**Search among films with (11-20) faces by electron affinity**

An electron affinity of 3.75 eV, within 0.05 eV, is the target for a search among 12 films with (11-20) faces. Each candidate is calculated in turn with PBE0@PBE in GPAW. Structural relaxation had been carried out separately, with PBEsol, prior to these calculations.

The table below lists the band gap of each candidate, taken from earlier calculations.

```
candidate,crystal structure,film,band gap (eV)
MgZnSeS(11-20),P3m1,4.0 Å,4.9
NaTaO3(11-20),R3c,11.0 Å,5.5
GaAlN2(11-20),R3m,9.4 Å,4.0
MgCdTe2(11-20),P3m1,9.2 Å,3.5
AlInAs2(11-20),R3m,6.2 Å,1.6
RbBa2PCl2(11-20),P-6m2,4.5 Å,2.4
Ga3AlN4(11-20),P3m1,4.7 Å,3.4
LiGaS2(11-20),P3m1,11.4 Å,3.5
MgCdS2(11-20),P3m1,4.1 Å,4.6
ZnSe(11-20),wurtzite,6.0 Å,4.1
NaSbTe2(11-20),R-3m,6.5 Å,1.1
K2SBr2O5(11-20),–,"12 Å, S at the surface",5.1
```

Among films with (11-20) faces, a larger band gap has mostly gone with a smaller electron affinity in earlier results. The choice of candidate is guided by this. A value of 2.92 eV is calculated for the first candidate, ZnSe(11-20). As the last value lies below the target, RbBa2PCl2(11-20), with a smaller band gap of 2.4 eV, follows. It yields 1.37 eV. Contrary to the rule of thumb, the value for RbBa2PCl2(11-20) lies further from the target. The band gap is therefore not the only factor, and the search goes on. A smaller band gap is sought because the last value is too low. The candidate NaSbTe2(11-20) (1.1 eV) is taken and gives 3.75 eV. This result is close enough to 3.75 eV, and the crystal is taken as the one sought. In total, three runs were made.